We want the strain along [110] under uniaxial stress that brings the transverse strain of BN (zinc blende) to 0.231 %. A deviation of up to 0.030 % is accepted. The runs use PBEsol, in VASP. Calculations can be run at -3, -1.5, +1.5 and +3 %, and at no other setting.

The first run is at -3 %. It gives 0.332 %. The current value is too high. It is known that a crystal that is stretched in one direction usually shrinks across it. This points towards -1.5 %, which gives 0.168 %. Settings -3 % and -1.5 % sit next to each other. Their results lie either side of 0.231 %. Neither falls within the tolerance. The best available is -1.5 %, at 0.168 %. Drawing a line between the two results gives about -2.1 %.